# Setting the electron affinity of AlAuS3 (Cc) by varying the thickness of a film with (010) faces

To find out at which thickness of a film with (010) faces the electron affinity of AlAuS3 (Cc) equals 5.398 eV to within 0.040 eV, a series of PBEsol calculations was run in VASP. Only the settings 5.6, 11.3, 16.9 and 22.5 Å were available for the runs.

At 5.6 Å, the first calculation gives 5.036 eV. A value below the target was obtained in the first run, which used a setting at one end of the range. The search is therefore continued on the one remaining side, with 16.9 Å. The result is 5.594 eV. With the target between the results for 5.6 Å and 16.9 Å, the setting 11.3 Å, which lies between these two, was tried next and gives 5.380 eV. Since this result lies within the tolerance, the search was complete after three runs.